We want the biaxial strain in the (001) plane at which TaAgO3 (cubic perovskite) has a volume per atom of 12.443 Å³. A tolerance of 0.030 Å³ is allowed. The runs use CHGNet 0.3.0 in the chgnet package. Runs are possible only at -3, -2, -1 and 0 %.

First run: 0 %. Result: 12.804 Å³. We try -1 % next, because the value is too high and stretching a crystal usually gives it more volume. The run gives 12.617 Å³. From the last two runs, a linear estimate gives about -1.9 %. The closest setting we can use is -2 %. This gives 12.431 Å³. The result lies within the tolerance, so the search is over.

The table sums up the runs. The rows follow the order of calculation.

```
strain (%)  volume per atom (Å³)
0                         12.804
-1                        12.617
-2                        12.431
```